Task: tune the biaxial strain in the (001) plane until SnSiO4 (Cmmm) has a mean nearest-neighbour distance of 1.8507 Å, within 0.0010 Å. All runs are rigid-ion Morse in LAMMPS. The available settings are limited to 0, +1, +2 and +3 %, and the answer must be sought among these.

Starting point 0 %, result 1.8423 Å. The value so far is too low. Since stretching a crystal usually moves its atoms apart, the next run uses +2 %, which gives 1.8601 Å. The linear estimate says about +0.9 %. We ran the nearest available setting, +1 %, and got 1.8509 Å. That matches 1.8507 Å within the tolerance. Search finished.

The table below collects the runs above, oldest first.

| strain (%) | mean nearest-neighbour distance (Å) |
|---|---|
| 0 | 1.8423 |
| 2 | 1.8601 |
| 1 | 1.8509 |